Among 13 crystals that contain tin, we seek one whose band gap is 2.302 eV, within 0.200 eV. Calculations with r2SCAN in VASP 6.6.1 check the candidates one at a time. These calculations start from structures that were already relaxed with PBEsol.

Here are the candidates with their mean atomic mass, which is already known.

```
candidate,structure,mean atomic mass (u)
Si6GeSnO16,C2,26
Si3Ge2Sn,P3m1,58
Cs4SnTeS3,Cc,97
ZrHfSnPb3O9,Cm,77
Yb2TiSnO6,P4/mmm,61
HfSiSn2O8,I-4,48
Si2Ge3Sn,P3m1,65
Ni2ReSn,Heusler,106
ZnSnO2,R3m,54
SnPb2Se3,Cmmm,128
Hf4Zn3SnO12,Im-3,61
Mg2GeSnO6,Cm,34
Pd12Sn3Sb,Fmm2,110
```

Earlier results for crystals that contain tin show a pattern. Those with a higher mean atomic mass mostly have a smaller band gap. This guides the choice of the next candidate. The search begins with SnPb2Se3. The calculation gives 0.000 eV. To bring the value up, we need a lower mean atomic mass. ZrHfSnPb3O9 has 77 u and gives 3.506 eV. Draw a straight line through the last two points. It reaches the target at a mean atomic mass of roughly 95 u. Cs4SnTeS3, at 97 u, is the closest match left. It gives 2.162 eV. This is the crystal the search was looking for.